This section looks for an electron affinity of 1.494 eV, to within 0.100 eV, among 12 single layers. The electron affinity of each candidate is computed separately with HSEsol in VASP. The crystal structures were relaxed beforehand with r2SCAN.

Earlier calculations give the band gap for every candidate, as shown in the following table.

| candidate | band gap (eV) |
|---|---|
| SnSe2 | 1.470 |
| WS2 | 2.279 |
| AlClO | 7.450 |
| HfSe2 | 1.334 |
| Zr3HfTe2Se4S2 | 0.655 |
| HfSnSe4 | 0.249 |
| SnS2 | 2.418 |
| Hf2TeSe2S | 0.714 |
| HfSnS4 | 1.126 |
| HfS2 | 2.096 |
| ScCl3 | 5.414 |
| Zr2TeSe2S | 0.656 |

Since earlier results for single layers mostly pair a larger band gap with a smaller electron affinity, the candidates are chosen accordingly.

The search begins with ScCl3. Its electron affinity is 3.731 eV. This lies above the target. With its larger band gap of 7.450 eV, AlClO is calculated next and gives 1.450 eV. This crystal meets the target of 1.494 eV within the tolerance, and the search stops.